## Adjusting pressure to reach a target volume per atom in CdS (zinc blende)

Target: a volume per atom of 22.70 Å³ for CdS (zinc blende), within 0.10 Å³. Setting varied: pressure. Method: PBEsol in VASP. Keep in mind that the calculations are available at 0, 2, 4, 6 and 8 GPa and at no other settings.

The first run, at 2 GPa, gives 24.07 Å³. The current value is too high, and pressure lowers the volume per atom. This points to 4 GPa as the next setting. The run gives 23.44 Å³. The last two runs suggest, by a straight line, a setting of about 6.3 GPa. At 6 GPa, the closest available, the result is 22.89 Å³. The last change helped but fell short. Pushing on to 8 GPa yields 22.40 Å³. Between the neighbouring settings 6 GPa and 8 GPa the result passes through the target of 22.70 Å³, but neither setting lands inside the tolerance. The best available is 6 GPa, giving 22.89 Å³. A straight-line estimate places the crossing near 6.8 GPa.